At which share of Cd replaced by Co does the net spin moment per atom of CdO (rock salt) come to 0.4 μB, within 0.1 μB? This was determined from WC calculations in FLEUR. Each structure had been relaxed with PBEsol before the present calculations. Only the settings 25, 50, 75 and 100 % are accessible in the present set of runs.

We started at 100 %, which gives 1.3 μB. 50 % was tried next, because the first run, made at the end of the range of settings, gave a value that was too high and left candidates on one side only. It gave 0.7 μB. Linear estimation from the last two results places the target near 25 %, so we ran 25 %, which yields 0.4 μB. This lies within the tolerance, and the search for 0.4 μB ended after three runs.

A full record of the runs, kept in the order of execution, is given in the table below.

| share replaced (%) | net moment per atom (μB) |
|---|---|
| 100 | 1.3 |
| 50 | 0.7 |
| 25 | 0.4 |